Here is how I searched 11 crystals of space group R-3m for a minimum direct gap of 0.40 eV, to within 0.09 eV. Each candidate was calculated separately with LDA in FLEUR. The structures themselves come from an earlier relaxation with r2SCAN+rVV10. The mean atomic mass is already known for every candidate, and I list it below.

| candidate | mean atomic mass (u) |
|---|---|
| AlS | 29.5 |
| As2Te2Se | 96.8 |
| HfS2 | 80.9 |
| Pb4Sb2Te2S5 | 114.4 |
| InS | 73.4 |
| BS | 21.4 |
| PbSb2Te4 | 137.3 |
| Bi2Te2Se | 150.4 |
| Bi2Te2S | 141.0 |
| Pb4As2Te2S5 | 107.2 |
| GeBi2Te4 | 143.0 |

I chose with one rule in mind: for crystals of space group R-3m, earlier results show the mean atomic mass and the minimum direct gap mostly move in opposite directions, so a higher mean atomic mass points to a smaller minimum direct gap. First up was AlS, at 2.37 eV. The result exceeded the target, and a candidate with a higher mean atomic mass was chosen, Pb4Sb2Te2S5 at 114.4 u. This gave 0.15 eV. A straight line through the last two results puts the target at a mean atomic mass of about 104.8 u. Of the crystals left, Pb4As2Te2S5 comes nearest (107.2 u), and it gave 0.22 eV. Too low. Next I took As2Te2Se, whose mean atomic mass is lower (96.8 u), and got 0.43 eV. So this one fits, and I did not need to look further.